BiSbTe3 (R3m): lattice parameter c against share of Te replaced by Se

Runs in the unnamed code with PBE+D3(BJ) are used to find the share of Te replaced by Se at which the lattice parameter c of BiSbTe3 (R3m) comes to 28.19 Å, to within 0.09 Å. Calculations are limited to 0, 33.3, 66.7 and 100 %.

A first run is made at 0 %. It gives 30.10 Å. Since the first run sat at the edge of the available settings and its value was too high, the remaining settings all lie on one side. Of these, 66.7 % is tried next and gives 28.79 Å. The last two runs, joined by a straight line, point to about 97 %. The run is made at 100 %, the nearest setting, and gives 28.23 Å. This lies close enough to the target of 28.19 Å, and the search stops after three runs.